I ran PBEsol in VASP 6.6.1 to find the pressure at which VPb2BiO6 (P4/mmm) reaches a mean nearest-neighbour distance of 2.1102 Å. The tolerance was 0.0010 Å. At the moment the only settings I can compute are 0, 2, 4 and 6 GPa.

Starting at 0 GPa, I got 2.1178 Å.

The current value is too high. The relevant fact here is that pressure usually brings the atoms closer together. Following it, the next setting is 4 GPa. That run gives 2.1034 Å.

From the last two runs, a linear estimate gives about 2.1 GPa. The closest available choice is 2 GPa. The result there is 2.1104 Å.

That is within the tolerance, so the search stops here.